The aim was to find the strain along [111] under uniaxial stress that brings the volume per atom of AlP (zinc blende) to 20.466 Å³, within 0.020 Å³. The calculations used PBEsol in the unnamed plane-wave code. Only the settings 0, +1.2, +2.4 and +3.6 % can be computed.

We started at +1.2 % and obtained 20.602 Å³.

So far the result is too high. It is known that stretching a crystal usually gives it more volume. The search therefore moves to 0 %. There the value is 20.463 Å³. This meets the tolerance. In total, the search required two runs.